The aim of this part is to find the pressure at which the minimum direct gap of WMo3Te5S3 (Pm) reaches 0.897 eV, to within 0.005 eV, using rev-vdW-DF2 calculations in Quantum ESPRESSO. Only the settings 0, 1, 2, 3 and 4 GPa were available for the runs.

The first run, at 1 GPa, gives 0.920 eV. This value is higher than the target, and to find out which way to go a second run was made at 0 GPa, which gives 0.953 eV. Drawing a straight line through the last two results, the target would be reached at about 1.7 GPa. The closest setting available is 2 GPa, and it gives 0.896 eV. That is within the tolerance, so this run concluded the search.

The table below lists all of the runs described above, in the order in which they were carried out.

| pressure (GPa) | minimum direct gap (eV) |
|---|---|
| 1 | 0.920 |
| 0 | 0.953 |
| 2 | 0.896 |